## Locating a wanted bulk modulus among crystals of four elements

The task is to find, among 12 crystals of four elements, a crystal whose bulk modulus lies within 4.00 GPa of 66.46 GPa. Candidates are calculated one after the other with CHGNet 0.3.0+D3(BJ) in the chgnet package.

Earlier calculations provide the mean nearest-neighbour distance for every candidate, as listed in the table.

| candidate | structure | mean nearest-neighbour distance (Å) |
|---|---|---|
| Li2TaAsO6 | R3 | 1.91 |
| LiV4BiO12 | P-1 | 1.80 |
| ZnCdSeS | P3m1 | 2.41 |
| KMnTlF4 | I4mm | 2.26 |
| Li2TaSbO6 | R3 | 1.98 |
| ZrHfW2O10 | P1 | 1.90 |
| Sc3In3WO12 | R3 | 2.03 |
| ZrHfMo2O8 | P2/m | 2.17 |
| CsKMnF4 | I4mm | 2.33 |
| RbKMnF4 | I4mm | 2.28 |
| Lu2NbVO8 | C2 | 1.90 |
| MgZnSeS | P3m1 | 2.38 |

Since earlier results for crystals of four elements show that those with a larger mean nearest-neighbour distance mostly have a lower bulk modulus, the mean nearest-neighbour distance of each candidate offered a guide to where its bulk modulus would lie.

The search starts with CsKMnF4, which gives a bulk modulus of 37.49 GPa. This is too low, so a crystal with a smaller mean nearest-neighbour distance is next: KMnTlF4, whose mean nearest-neighbour distance is 2.26 Å. It gives 43.37 GPa. According to a straight line through the last two results, a mean nearest-neighbour distance of about 1.99 Å should meet the target. The closest of the remaining crystals is Li2TaSbO6, with 1.98 Å, which gives 66.56 GPa. This is the crystal sought, since its result meets the target of 66.46 GPa.